Target: a band gap of 4.69 eV, within 0.20 eV, among 11 crystals that contain gallium. Each candidate is calculated in turn with HSE06 in VASP. All geometries come from an earlier relaxation with PBE. For guidance, the table gives the already known mean atomic mass of every candidate.

```
candidate,structure,mean atomic mass (u)
Ga2In2SbAs3,R3m,89
GaInO3,R-3,47
GaAl3N4,Pm,26
Ga2InSb2As,I-4m2,95
GaBSbP,Pmm2,58
AlGaSbAs,Pmm2,73
Al3Ga3WO12,R3,35
Ga2InAs2P,Imm2,73
ScGa2B3As6,P3m1,56
Ga2In2Sb3P,R3m,96
Cs2GaAgCl6,P-3m1,66
```

Earlier results for crystals that contain gallium show that those with a higher mean atomic mass mostly have a smaller band gap. This guides the choice of candidates.

Run 1: GaInO3, with 3.12 eV. That is too low, so a crystal with a lower mean atomic mass is next: GaAl3N4, with a mean atomic mass of 26 u. It gives 4.74 eV. This is the crystal the search was looking for, so it ends here.